Task: find which of 10 crystals of space group Cmmm has a volume per atom of 14.8 Å³, within 0.1 Å³. The volume per atom is calculated for one candidate at a time, with PBE in GPAW 26.7.0. The table lists the known mean atomic mass of each candidate.

\begin{tabular}{lr}
\hline
candidate & mean atomic mass (u) \\
\hline
AlCoCu2 & 53.25 \\
WMoSi4 & 65.36 \\
SnTeO4 & 51.72 \\
CoPt3Si8 & 72.40 \\
TaAlO4 & 45.32 \\
NbWSi4 & 64.85 \\
ZnHgO2 & 74.49 \\
TaNb3O8 & 48.97 \\
FeCoF4 & 31.80 \\
Co3Rh & 69.93 \\
\hline
\end{tabular}

In earlier results for crystals of space group Cmmm, mean atomic mass and volume per atom mostly rise together. A higher mean atomic mass points to a larger volume per atom. The next candidate is picked on that basis. Run 1 is TaNb3O8. The volume per atom comes out at 11.9 Å³. Too low. We choose CoPt3Si8, with a higher mean atomic mass of 72.40 u. It gives 15.5 Å³. A straight line through the last two results puts the target at a mean atomic mass of about 67.84 u. Of those left, Co3Rh comes nearest (69.93 u). It gives 12.0 Å³. Summary after three runs: the wanted crystal should have a mean atomic mass from 69.93 u to 72.40 u. This estimate comes from the results and the search rule. No remaining candidate fits the interval. The best result was 15.5 Å³, for CoPt3Si8.